In this example we wanted to know at which thickness of a hydrogen-capped film with (111) faces the minimum direct gap of Si (diamond) reached 1.82 eV, within 0.02 eV. We answered this with PBE calculations in FLEUR MaX-R8.1. We did not relax the structures in this step. They had already been relaxed with PBEsol. We restricted ourselves to 6.3, 9.4, 12.6 and 15.7 Å, because no calculations could be carried out at any other setting.

The first run, at 15.7 Å, gave 1.67 eV. We had started at one end of the range, and the result there was already too low. Because no setting lay further out on that side, the search could only continue in the other direction. The next run used 12.6 Å and returned 1.72 eV.

The direction was right and the step too small. A run further on, at 9.4 Å, gave 1.81 eV. This was within the tolerance, so the search stopped here.